We search 12 crystals of space group Cm that contain nitrogen for a band gap of 1.53 eV within 0.10 eV. The band gap of each candidate is calculated separately with PBE in CP2K 2026.2. The geometries used here come from an earlier relaxation with PBEsol. The mean atomic mass of each candidate is already known and is listed below.

```json
[
  {"candidate": "YGa5N6", "mean atomic mass (u)": 43.46},
  {"candidate": "AlInBN3", "mean atomic mass (u)": 32.44},
  {"candidate": "ScInBN3", "mean atomic mass (u)": 35.43},
  {"candidate": "Zr2HfSi2GeN8", "mean atomic mass (u)": 42.99},
  {"candidate": "TiNbCN", "mean atomic mass (u)": 41.70},
  {"candidate": "YSc3Ga2N6", "mean atomic mass (u)": 37.27},
  {"candidate": "MgHfAl4N6", "mean atomic mass (u)": 32.90},
  {"candidate": "YAl3Ga2N6", "mean atomic mass (u)": 32.78},
  {"candidate": "YAl3In2N6", "mean atomic mass (u)": 40.29},
  {"candidate": "Zr5Hf2CN6", "mean atomic mass (u)": 64.94},
  {"candidate": "Zr3Hf2TiN6", "mean atomic mass (u)": 63.55},
  {"candidate": "ZrHfMo2N4", "mean atomic mass (u)": 64.71}
]
```

Earlier results are available for crystals of space group Cm that contain nitrogen. They show that the band gap mostly falls as the mean atomic mass rises, so a higher mean atomic mass points to a smaller band gap. This guides the selection.

1. The search starts with YSc3Ga2N6, which gives 2.01 eV.
2. The result is above the target. A higher mean atomic mass is chosen next: TiNbCN, with 41.70 u, which gives 0.00 eV.
3. The last two results, joined by a straight line, point to a mean atomic mass of about 38.33 u. YAl3In2N6 is nearest among those left (40.29 u) and gives 1.58 eV.

This crystal meets the target within the tolerance. The search is complete.